Looking among crystals that contain mercury for a given bulk modulus

To find a crystal with a bulk modulus of 38 GPa, within 2 GPa, among 15 crystals that contain mercury, we calculate the bulk modulus of the candidates one by one, with PET-OMAD-S in UPET 0.3.1.

Before choosing, we list the mean nearest-neighbour distance of each candidate, which earlier calculations have already provided.

| candidate | structure | mean nearest-neighbour distance (Å) |
|---|---|---|
| HgAs2O6 | P-31m | 1.92 |
| Hg5Se2S3 | I-4m2 | 2.58 |
| ZnHg5SeS5 | P2 | 2.46 |
| HgPb3F8 | Pm-3m | 2.46 |
| ZnCdHg10Te12 | P1 | 2.72 |
| Zn2HgSe3 | Imm2 | 2.47 |
| Hg5Se4S | I-4m2 | 2.62 |
| HgCdTe2 | R3m | 2.82 |
| BeHg3Te4 | P-43m | 2.60 |
| NaHg2 | P6/mmm | 3.00 |
| CdHgP4 | F222 | 2.33 |
| MgHgS2 | R3m | 2.47 |
| Zn5Hg3S8 | Pm | 2.36 |
| K2HgSnTe4 | I-42m | 3.00 |
| Cd2HgSeS2 | Imm2 | 2.55 |

We are guided by earlier results for crystals that contain mercury, in which those with a larger mean nearest-neighbour distance mostly show a lower bulk modulus. First we calculate Hg5Se4S and obtain 51 GPa. The result exceeds the target. Next comes HgCdTe2, with a larger mean nearest-neighbour distance of 2.82 Å, and it gives 39 GPa. This is the crystal we were looking for, and the search ends here.